The aim is to find the biaxial strain in the (001) plane at which the volume per atom of AlInAs2 (P-4m2) reaches 24.6 Å³, within 0.1 Å³. Calculations with LDA in CP2K are used to answer this. Only the settings -3.6, -2.4, -1.2 and 0 % were available for the runs.

At 0 %, the first calculation gives a value of 24.8 Å³.

At this point the result is too high. It is known that stretching a crystal usually gives it more volume. This points the search toward −1.2 %, where the value is 24.5 Å³.

The result lies within the tolerance, and the search is complete after two runs.